Using w2dynamics 1.1.5 on the bands of Quantum ESPRESSO 7.5 and PBEsol+DMFT, the maximum lasting d-shell moment of 14 crystals of space group P6/mmm is calculated one candidate at a time until a value of 1.569 μB within 0.060 μB is found. The crystal structures had been relaxed beforehand with r2SCAN. DMFT describes the paramagnet at 600 K.

The table below lists the maximum instantaneous d-shell moment of each candidate, taken from earlier calculations.

```
candidate  max. instantaneous moment of a d shell (μB)
Mn3CdGe2                                         3.153
Ni3Sn2Sb                                         0.953
CrB2                                             2.156
Nb4Cu3                                           1.775
NiGe                                             0.983
FeSn                                             2.203
Ti4Al3                                           1.658
Nb4Al3                                           1.750
TiB2                                             1.551
NbB2                                             1.678
InNi3Sn2                                         0.959
In2Ni3Sb                                         0.972
CoSn                                             1.383
GaRu3Ge2                                         1.501
```

Among crystals of space group P6/mmm, a larger maximum instantaneous d-shell moment has mostly gone with a larger maximum lasting d-shell moment in earlier results. The choice of candidate is guided by this.

The first candidate is NbB2, with a calculated maximum lasting d-shell moment of 0.065 μB.

A larger maximum instantaneous d-shell moment is sought because the last value is too low. The candidate Mn3CdGe2 (3.153 μB) is taken and gives 2.865 μB.

With the result too high, CrB2 is calculated next, as its maximum instantaneous d-shell moment of 2.156 μB is smaller. The value obtained is 1.075 μB.

A straight line through the last two results puts the target at a maximum instantaneous d-shell moment of about 2.431 μB. Of the remaining candidates, FeSn comes nearest (2.203 μB) and gives 1.579 μB.

This crystal is therefore the one sought, and the search ends after four runs.